## Biaxial strain in the (0001) plane and the band gap of Mo2SeS3 (P3m1)

The target was a band gap of 0.797 eV, within 0.010 eV, for Mo2SeS3 (P3m1), to be reached by choosing the biaxial strain in the (0001) plane. The calculations were done with rev-vdW-DF2 in VASP. Runs were possible only at -0.8, 0, +0.8 and +1.6 %.

The first calculation was done at 0 % and gave 0.768 eV. The value fell short of the target, and one run alone gave no direction. A run at -0.8 % followed and gave 0.797 eV. Since this lay within the tolerance, the search was complete.